The search concerns 13 films that contain indium. The aim is to find one with a surface energy of 0.353 J/m² ± 0.030 J/m², calculating the candidates one at a time with SevenNet-l3i5 in SevenNet. For each candidate, the mean nearest-neighbour distance is already available from previous calculations.

| candidate | crystal structure | film | mean nearest-neighbour distance (Å) |
|---|---|---|---|
| In6SbAs3P2(10-10) | P31m | 12.9 Å | 2.62 |
| AlGaIn2P4(010) | Cm | 4.0 Å | 2.38 |
| InBiO3(100) | Pnma | 12.2 Å | 2.18 |
| GaInO3(10-10) | P6_3/mmc | 5.8 Å | 1.98 |
| InTlP2(11-20) | R3m | 4.3 Å | 2.54 |
| InSb(110) | zinc blende | 4.6 Å | 2.84 |
| MgAlInO4(11-20) | R3m | 8.3 Å | 1.93 |
| In3As2P(11-20) | P3m1 | 4.2 Å | 2.60 |
| InBi(100) | P4/nmm | 7.4 Å | 3.09 |
| In2CO(11-20) | R3m | 9.2 Å | 2.15 |
| AlInSbP(11-20) | R3m | 10.8 Å | 2.49 |
| Sc5InN6(100) | C2/m | 4.8 Å | 2.15 |
| AlInCu2O4(10-10) | P-3m1 | 10.8 Å | 1.90 |

In earlier results for films that contain indium, the mean nearest-neighbour distance and the surface energy mostly move in opposite directions: a larger mean nearest-neighbour distance comes with a lower surface energy. The search uses this.

Starting with GaInO3(10-10), the result is 0.751 J/m². The result exceeds the target. The next candidate should have a larger mean nearest-neighbour distance, and In2CO(11-20), at 2.15 Å, is chosen. It yields 0.985 J/m². The result for In2CO(11-20) moved away from the target, against the rule of thumb. The mean nearest-neighbour distance is evidently not all that counts. The search continues. A value above the target calls for a larger mean nearest-neighbour distance. The choice is InTlP2(11-20), whose mean nearest-neighbour distance is 2.54 Å, and its result is 0.360 J/m². This crystal is the one sought, and the search ends.